So, for AlH3 (R-3c), we're looking for the thickness of a film with (11-20) faces where the minimum direct gap comes out at 2.63 eV, within 0.05 eV. Each run is a revPBE+D3(BJ) calculation in CP2K. These calculations start from structures relaxed earlier with another method, namely PBE. Here the choice is fixed in advance: a run is possible at 4.5, 6.7, 9 and 11.2 Å and at no other setting.

The first run, at 9 Å, gives 2.34 eV. This falls short of the target. One result alone doesn't tell us which way to go, so a second run at 6.7 Å follows and gives 2.62 eV. That is within the tolerance, so we stop.